Let's find a crystal among 8 crystals of space group R-3m whose density is 16.9 g/cm³, within 0.4 g/cm³. We run VASP 6.6.1 with SCAN on one candidate at a time.

Here is the mean atomic mass of each candidate, known before the search starts.

| candidate | mean atomic mass (u) |
|---|---|
| Ta6NbC7 | 90.19 |
| CuScO2 | 35.12 |
| Ti8C5 | 34.08 |
| K4ZnP2 | 40.53 |
| NaScF4 | 23.99 |
| Mg6Sb3As | 58.60 |
| Sc2TeSe | 74.12 |
| NiIr | 125.46 |

Earlier results for crystals of space group R-3m show that those with a higher mean atomic mass mostly have a higher density, and we use this to guide the choice.

The first candidate is Mg6Sb3As, which gives 3.6 g/cm³. As the result falls short of the target, NiIr, with a higher mean atomic mass of 125.46 u, is calculated next and gives 17.2 g/cm³. That settles it: this is the crystal we were looking for, found after two runs.